# Tuning the density of states near the Fermi level of ReMoSe4 (single layer) by biaxial strain in its plane

The biaxial strain in its plane is sought at which the density of states near the Fermi level of ReMoSe4 (single layer) comes to 0.407 states/eV per atom, to within 0.004 states/eV per atom. Runs use PW91 with GPAW 26.7.0. All crystal structures are those relaxed with PBEsol before the present runs. Calculations are available only at -1.5, -0.75, 0, +0.75 and +1.5 %.

The first run, at +1.5 %, gives 0.482 states/eV per atom.
Because the first run, at the end of the range, gave too high a value, all remaining candidates lie on one side. The next is 0 %, with a result of 0.425 states/eV per atom.
A straight line through the last two runs reaches the target at about −0.47 %. The nearest available setting, −0.75 %, gives 0.407 states/eV per atom.
The result meets the target of 0.407 states/eV per atom within the tolerance. The search is complete.